### Which of the crystals of space group P4mm has the effective electron mass we are after?

This example shows how to search 10 crystals of space group P4mm for an effective electron mass of 0.39 mₑ, to within 0.01 mₑ, by calculating the effective electron mass of one candidate at a time with r2SCAN in GPAW. The table below lists the minimum direct gap of each candidate, taken from earlier calculations.

```
candidate	minimum direct gap (eV)
K2Cu2TeSe	0.9
YScIn2N4	1.1
NaPb2BiO6	1.1
ZrHfSn2O6	2.4
CsTlICl	3.0
CaHfPb2O6	2.2
SnPbI2F2	2.2
MgZrO3	3.3
MgSnO3	2.0
Y2ScInN4	0.8
```

Earlier results for crystals of space group P4mm show that those with a larger minimum direct gap mostly have a larger effective electron mass. We use this to guide our choice.

1. The first candidate is MgSnO3. Its effective electron mass comes out as 0.25 mₑ.
2. Since the value is too low, we look for a larger minimum direct gap. MgZrO3 has 3.3 eV, and its result is 0.46 mₑ.
3. Fitting a straight line to the last two results, we expect the target near a minimum direct gap of 2.9 eV. We try CsTlICl, the nearest remaining candidate at 3.0 eV, and get 0.39 mₑ.

This lies within the tolerance, so we have found our crystal after three runs.